**Share of Ga replaced by B needed for a chosen lattice parameter c in AlGa3In2As6 (Cm)**

We look for the share of Ga replaced by B at which AlGa3In2As6 (Cm) has a lattice parameter c of 11.69 Å, within 0.03 Å. The runs use optB88-vdW in SIESTA. Calculations exist for 0, 33.3, 66.7 and 100 % and for no other settings.

At 66.7 %, the first run gives 11.42 Å. That is too low. We need a second point to see the trend and choose 0 %. The result is 11.84 Å. A straight line through the last two points gives about 24 %. The nearest available setting is 33.3 %. It yields 11.69 Å. The value is close enough. The search ends after three runs.